At what biaxial strain in the (001) plane does BaSrCuP2 (Cmc2_1) have a density of 4.209 g/cm³, within 0.005 g/cm³? Calculations with r2SCAN in GPAW answer this. Of all possible settings, only -1, 0, +1 and +2 % are covered by calculations.

The first run, at -1 %, gives 4.287 g/cm³.

It is known that stretching a crystal usually lowers its density. With the current value too high, the next run uses +1 % and yields 4.218 g/cm³.

The last step went the right way but not far enough, so the next run goes further, to +2 %. It gives 4.193 g/cm³.

No setting meets the target. Neighbouring settings +1 % and +2 % give results on either side of 4.209 g/cm³, both outside the tolerance. Of the two, +1 % comes closest with 4.218 g/cm³, and a linear interpolation places the target at about +1.4 %.